Picking a crystal from films with (0001) faces that contain molybdenum by its density of states near the Fermi level

Using PBEsol in VASP 6.6.1, we calculate the density of states near the Fermi level of 9 films with (0001) faces that contain molybdenum one by one until a value of 1.28 states/eV per atom, within 0.02 states/eV per atom, turns up. The candidates and their mean nearest-neighbour distance, as found in earlier calculations, are these:

```
candidate,crystal structure,film,mean nearest-neighbour distance (Å)
Co3Mo(0001),P6_3/mmc,4.0 Å,2.37
Nb2WMo2(0001),R-3m,13.8 Å,2.66
Mo2As2O(0001),R-3m,6.3 Å,2.09
CrMoSn4(0001),–,"10 Å, Mo at the surface",2.77
Fe3Mo(0001),P6_3/mmc,8.1 Å,2.44
Ta2Co9Mo(0001),R-3m,18.4 Å,2.45
Ru3Mo(0001),P6_3/mmc,4.3 Å,2.50
TaMo4(0001),R-3m,4.6 Å,2.45
AlMoSi(0001),P3_212,11.0 Å,2.55
```

We choose candidates with one rule in mind: in earlier results for films with (0001) faces that contain molybdenum, those with a larger mean nearest-neighbour distance mostly had a lower density of states near the Fermi level.

First up is Ru3Mo(0001), which gives 1.13 states/eV per atom. Because the result is too low, Co3Mo(0001) is calculated next. Its mean nearest-neighbour distance of 2.37 Å is smaller, and it yields 1.28 states/eV per atom. This crystal meets the target, and the search ends after two runs.